At which biaxial strain in the (100) plane does the minimum direct gap of ZnHg2Te3 (C2) come to 0.79 eV, within 0.01 eV? This is determined from revPBE calculations carried out in GPAW. Prior to these calculations, all structures were relaxed with PBEsol. The set of settings at which runs are possible is limited to -2, -1, 0, +1 and +2 %.

The first run, at +2 %, gives 0.85 eV.

The search began at an extreme of the available settings. The value obtained there was too high, which leaves only settings on one side. Of these, +1 % is taken next and gives 0.84 eV.

The last step was in the correct direction but too small. A further step to 0 % yields 0.83 eV.

The change was in the right direction but insufficient, so the next run is made further on, at -2 %. It yields 0.72 eV.

From a linear estimate based on the last two runs, the target lies at about -0.7 %. The next run is therefore made at -1 %, the nearest available setting, and gives 0.79 eV.

The result is within the tolerance, so the search is complete after five runs.